Which of 12 manganese-doped crystals that contain ruthenium has a change in volume per atom of -0.535 %, within 0.030 %? To find out, the change in volume per atom is calculated with PBEsol in the unnamed code for one candidate at a time.

As a starting point, earlier calculations supply the distance to the site's neighbours of each candidate, summarised below.

```json
[
  {"candidate": "TiRu", "crystal structure": "CsCl type", "defect": "Mn-doped, cell of 32 atoms", "mean distance to neighbours (Å)": 2.60},
  {"candidate": "AlRu", "crystal structure": "CsCl type", "defect": "Mn-doped, cell of 32 atoms", "mean distance to neighbours (Å)": 2.55},
  {"candidate": "BaRu2O6", "crystal structure": "P-31m", "defect": "Mn-doped, cell of 27 atoms", "mean distance to neighbours (Å)": 1.87},
  {"candidate": "RuO2", "crystal structure": "P4_2/mnm", "defect": "Mn-doped, cell of 24 atoms", "mean distance to neighbours (Å)": 1.90},
  {"candidate": "Al2Ru", "crystal structure": "Fddd", "defect": "Mn-doped, cell of 48 atoms", "mean distance to neighbours (Å)": 2.60},
  {"candidate": "TiNbRu2", "crystal structure": "P4/mmm", "defect": "Mn-doped, cell of 32 atoms", "mean distance to neighbours (Å)": 2.62},
  {"candidate": "Ba2LaRuO6", "crystal structure": "P-1", "defect": "Mn-doped, cell of 40 atoms", "mean distance to neighbours (Å)": 1.92},
  {"candidate": "LaRu4P12", "crystal structure": "Im-3", "defect": "Mn-doped, cell of 34 atoms", "mean distance to neighbours (Å)": 2.32},
  {"candidate": "SrRu2O6", "crystal structure": "P-31m", "defect": "Mn-doped, cell of 27 atoms", "mean distance to neighbours (Å)": 1.87},
  {"candidate": "VRu", "crystal structure": "CsCl type", "defect": "Mn-doped, cell of 32 atoms", "mean distance to neighbours (Å)": 2.62},
  {"candidate": "Ru", "crystal structure": "hcp", "defect": "Mn-doped, cell of 36 atoms", "mean distance to neighbours (Å)": 2.63},
  {"candidate": "Ba4LaRu3O12", "crystal structure": "C2/m", "defect": "Mn-doped, cell of 40 atoms", "mean distance to neighbours (Å)": 1.93}
]
```

Among manganese-doped crystals that contain ruthenium, a larger distance to the site's neighbours mostly goes with a larger change in volume per atom, as earlier results show. This tells us which candidates to try first. Starting with Mn-doped TiRu, we obtain a change in volume per atom of -0.625 %. Since the value is too low, we choose Mn-doped Ru, which has a larger distance to the site's neighbours of 2.63 Å. The calculation yields -0.546 %. This crystal therefore meets the target of -0.535 % within the tolerance, and the search ends after two runs.